For WS2 (R3m), which biaxial strain in the (0001) plane gives a minimum direct gap of 1.682 eV within 0.030 eV? Calculations with PBEsol in PySCF 2.15.1 answer this. The input structures had already been relaxed using rev-vdW-DF2. The calculations cover -2.4, -1.2, 0, +1.2 and +2.4 %. No other settings are available.

Run 1 at −2.4 % gives 2.296 eV.

Run one was made at an extreme setting and came out too high. That leaves settings on one side only. −1.2 % is next, with a result of 2.097 eV.

By a straight line through the last two results, the target lies at about +1.3 %. Closest setting: +1.2 %. It gives 1.746 eV.

Still short of the target. We continue in the same direction to +2.4 % and get 1.595 eV.

No setting meets the tolerance. The target 1.682 eV lies between the results for +1.2 % and +2.4 %, two neighbouring settings. Neither is close enough. The nearest is +1.2 %, with 1.746 eV. A straight line between the two results reaches the target at about +1.7 %.